## Selecting a crystal by Young's modulus from crystals of four elements

Candidates come from a set of 12 crystals of four elements, and SevenNet-0 calculations in SevenNet give the Young's modulus of each in turn until one reaches 118.5 GPa, within 4.0 GPa.

The following table lists the volume per atom for each candidate, taken from earlier calculations.

```
candidate	structure	volume per atom (Å³)
Co3Rh3WMo	P-4m2	13.2
Sr2TaBiO6	R-3	15.2
Sr3Hf2NbO9	P-3m1	14.0
La2LuY3O9	Cm	14.8
CuSi2SnO6	C2/c	13.2
Cd4Te2SeS	Pm	32.1
Zr2HfNbO8	Cm	14.4
LaLuSi2O7	C2	13.7
Al3Ga2BAs6	P31m	21.8
Hf2SiGeO8	P2/m	10.7
MnCoNiPt	Imma	12.5
Ta3Co3SiGe2	P-6	14.0
```

Among crystals of four elements, a larger volume per atom mostly goes with a lower Young's modulus, according to earlier results. The search uses this to choose among the candidates. The first candidate is La2LuY3O9, with a Young's modulus of 124.1 GPa. This is too high, so the next candidate has a larger volume per atom: Sr2TaBiO6, at 15.2 Å³. It gives 121.8 GPa. This meets the target of 118.5 GPa, and the search stops after two runs.